### Exercise: setting the density of MgZnO2 (P3m1) by changing the pressure

At which pressure does the density of MgZnO2 (P3m1) reach 4.34 g/cm³, within 0.01 g/cm³? We answer this with PBEsol+U calculations in Quantum ESPRESSO 7.5. The settings you can choose from are 0, 1.5, 3 and 6 GPa, and nothing in between can be run.

Starting at 1.5 GPa, we obtain 4.30 g/cm³. We move to 6 GPa, since the value so far is too low and pressure raises the density. This run gives 4.43 g/cm³. A linear estimate based on the last two runs points to about 2.9 GPa. We take the nearest available setting, 3 GPa, which gives 4.34 g/cm³. We are within the tolerance now, so the search stops here after three runs.

All runs so far are summarised below, listed in the order in which they were made.

```
pressure (GPa)	density (g/cm³)
1.5	4.30
6	4.43
3	4.34
```